### Search over biaxial strain in the (0001) plane for a target in-plane stress of Si2GeC (P3m1)

Calculations with PBEsol in VASP 6.6.1 were used to find at which biaxial strain in the (0001) plane the in-plane stress of Si2GeC (P3m1) came to -0.97 GPa, within 0.06 GPa. Runs were possible only at -1, -0.5, +0.5 and +1 %.

The search began at -1 %, which gave -1.09 GPa. At this point the result was too low. It is known that more stretching needs more tensile stress, so the search moved to -0.5 %. This gave -0.95 GPa. This met the target within the tolerance. In all, two runs were made.